Finding the biaxial strain in the (001) plane that gives Rb2Pt3S4 (Fmmm) a target band gap

I look for the biaxial strain in the (001) plane at which the band gap of Rb2Pt3S4 (Fmmm) comes to 1.500 eV, within 0.007 eV, using r2SCAN in GPAW. I used structures that had been relaxed beforehand with PBEsol. My calculations cover -3, -2, -1 and 0 % and nothing else.

Starting at 0 %, I get 1.633 eV. At the extreme setting used first, the computed value is too high. The remaining settings lie on a single side, and −2 % is taken next. It gives 1.594 eV.

The last step helped but not enough, so I go on to −3 %, which gives 1.502 eV. That is close enough to the target of 1.500 eV, and the search ends here.